# Screening crystals of space group P6/mmm by basal-plane phonon-limited resistivity at 300 K

Target: a basal-plane phonon-limited resistivity at 300 K of 34.5 μΩ cm, within 1.0 μΩ cm. Candidates: 11 crystals of space group P6/mmm. Method: r2SCAN in the unnamed plane-wave code, one candidate per run.

The table lists the Fermi velocity for each candidate, taken from earlier calculations.

| candidate | mean Fermi velocity (×10⁵ m/s) |
|---|---|
| YB2 | 6.47 |
| VB2 | 5.11 |
| LuB2 | 7.27 |
| LaCu2 | 5.70 |
| Hf | 3.44 |
| NbB2 | 8.53 |
| ScB2 | 6.30 |
| MgB2 | 8.78 |
| NaAu2 | 13.47 |
| TaCu2 | 5.47 |
| TaB2 | 9.08 |

For crystals of space group P6/mmm, earlier results show Fermi velocity and basal-plane phonon-limited resistivity at 300 K mostly moving in opposite directions. A higher Fermi velocity therefore points to a lower basal-plane phonon-limited resistivity at 300 K.

1. First calculated is ScB2: 8.5 μΩ cm.
2. Too low, so the search moves to a lower Fermi velocity and takes Hf (3.44 ×10⁵ m/s), which yields 34.9 μΩ cm.

The search ends here. This crystal meets the target of 34.5 μΩ cm.